We search 15 crystals of two elements for one with a transverse speed of sound of 3.52 km/s within 0.10 km/s, calculating transverse speed of sound with MACE-MPA-0 in MACE 0.3.16 for one candidate at a time.

Known values of mean atomic mass for all candidates are as follows.

```json
[
  {"candidate": "GaSb", "structure": "zinc blende", "mean atomic mass (u)": 96},
  {"candidate": "NiAs2", "structure": "fluorite", "mean atomic mass (u)": 70},
  {"candidate": "TiGa", "structure": "P4/mmm", "mean atomic mass (u)": 59},
  {"candidate": "FePt3", "structure": "Cu3Au type", "mean atomic mass (u)": 160},
  {"candidate": "PtSe2", "structure": "Pa-3", "mean atomic mass (u)": 118},
  {"candidate": "NbO2", "structure": "rutile", "mean atomic mass (u)": 42},
  {"candidate": "SnP2", "structure": "Pa-3", "mean atomic mass (u)": 60},
  {"candidate": "Hg3P2", "structure": "Ia-3", "mean atomic mass (u)": 133},
  {"candidate": "NiS", "structure": "rock salt", "mean atomic mass (u)": 45},
  {"candidate": "NiPd", "structure": "P4/nmm", "mean atomic mass (u)": 83},
  {"candidate": "HgO", "structure": "zinc blende", "mean atomic mass (u)": 108},
  {"candidate": "Ni2Pd", "structure": "CdI2 type", "mean atomic mass (u)": 75},
  {"candidate": "TaP4", "structure": "P4/mmm", "mean atomic mass (u)": 61},
  {"candidate": "Ni7Si4", "structure": "P-6m2", "mean atomic mass (u)": 48},
  {"candidate": "V7Ir", "structure": "I4/mmm", "mean atomic mass (u)": 69}
]
```

Candidates are ordered using a trend found earlier for crystals of two elements, in which a higher mean atomic mass mostly goes with a lower transverse speed of sound.

1. Initial candidate: SnP2, with 2.77 km/s.
2. The last value lies below the target. Moving to a lower mean atomic mass, NbO2 (42 u) is calculated, and 3.58 km/s is obtained.

The crystal therefore matches the target of 3.52 km/s within tolerance, after two runs.